Finding the pressure that gives SiC (Pnnm) the right band gap

The question is which pressure gives SiC (Pnnm) a band gap of 0.319 eV, within a tolerance of 0.006 eV. Each step is a calculation with PBE+D3(BJ), carried out in CP2K. Because runs can only be performed at 0, 4, 8, 12 and 16 GPa, the question comes down to choosing among these settings.

A first calculation at 12 GPa yields 0.261 eV. That is too low, but a single run does not reveal which way to go, so a second run follows at 16 GPa. It gives 0.231 eV. A straight line through the last two runs reaches the target at about 4.3 GPa. The nearest available setting is 4 GPa, which gives 0.322 eV. That is within the tolerance, so the search ends there, after three runs.

The table below lists every run described above, in the order in which it was carried out.

| pressure (GPa) | band gap (eV) |
|---|---|
| 12 | 0.261 |
| 16 | 0.231 |
| 4 | 0.322 |